The question in this section is which of 16 crystals of space group P2/m has a lattice parameter b of 2.97 Å, to within 0.04 Å. The lattice parameter b was calculated one candidate at a time with vdW-DF-cx in SIESTA. Below is a table of the candidates with their mean atomic mass, which is already known.

```
candidate	mean atomic mass (u)
Ti3NbO8	30.37
SnSeS	76.58
NbPtSe4	100.64
ZrPtS4	69.09
Al3In3Ni2	67.85
Pb8SeS7	122.56
TiPtSe4	93.14
Hf5TaN6	96.45
VPtTe2S2	94.22
Zr3Hf2Ti3N8	55.39
Cu3AuSn4	107.81
ZrTaTe4	130.43
HfPtS4	83.64
WPbSe4	117.82
NbPtTe2S2	101.22
ZrTaS4	66.74
```

Earlier results for crystals of space group P2/m show that those with a higher mean atomic mass mostly have a larger lattice parameter b, and this was used to guide the choice of candidates.

The search started with Hf5TaN6, giving a lattice parameter b of 3.18 Å. The value is above the target, so the next candidate has a lower mean atomic mass. This is HfPtS4 (83.64 u), which gives 3.59 Å. Contrary to the rule of thumb, HfPtS4 is further from the target, so other factors besides the mean atomic mass must play a part. The search continues. Since the result is too high, I moved to Ti3NbO8, whose mean atomic mass is lower at 30.37 u, and this gives 2.97 Å. The result is within the tolerance of the target, which means this is the crystal being looked for. The search took three runs.